The task is to identify, among 11 crystals that contain antimony, one with a minimum direct gap of 0.924 eV within 0.090 eV. Calculations with HSE06@PBE in GPAW are carried out for one candidate at a time. The structures used here were relaxed beforehand with PBE+D3(BJ).

The mean atomic mass of each candidate is already known and is listed in the following table.

```
candidate           mean atomic mass (u)
Nb2BiSbCl16 (C2)                    54.2
Sb2SeSI2 (Pmc2_1)                  101.4
GeSbSe (Pnna)                       91.1
InSbS3 (C2/m)                       66.6
Bi3SbTe6 (Cm)                      151.4
Al2SbPO8 (P222)                     27.9
Bi2Sb2Te2Se3S (Pm)                 118.6
BiSbI3Cl3 (P3)                     102.2
BiSbS2I2 (Pmc2_1)                  108.1
BiSbTeSe2 (R3m)                    123.3
InSbI6 (R3)                        124.7
```

Within crystals that contain antimony, earlier results suggest that the minimum direct gap is mostly smaller where the mean atomic mass is higher. The candidates are chosen with this in mind.

The search started from InSbS3, for which the calculated minimum direct gap is 1.941 eV. The last result is too high, so a crystal with a higher mean atomic mass was taken next: Sb2SeSI2, with a mean atomic mass of 101.4 u. It gave 2.032 eV. The result for Sb2SeSI2 moved away from the target, contrary to the rule of thumb, which indicates that mean atomic mass is not the only factor. The search continues. As the value is too high, the search moved to a higher mean atomic mass, taking BiSbTeSe2 (123.3 u). The outcome was 0.704 eV. From a linear estimate through the last two points, a mean atomic mass of about 119.7 u is expected to meet the target. Bi2Sb2Te2Se3S, with 118.6 u, lies closest, and it gave 0.935 eV. This crystal is therefore the one sought, and the search is concluded after four runs.